For Ba2LaNbO6 (C2/m), the goal is a uniaxial stress of -3.36 GPa within 0.30 GPa, and LC-ωPBE calculations in the unnamed code are used to find the strain along [100] under uniaxial stress that achieves it. Because the runs could be performed only at -2, -1, +1 and +2 %, the search for the wanted value is restricted to these settings.

We begin at -1 %, which yields -1.71 GPa.

The value so far was too high. Because more stretching needs more tensile stress, the next run used -2 %, which gave -3.49 GPa.

The result falls within the tolerance, which ends the search after two runs.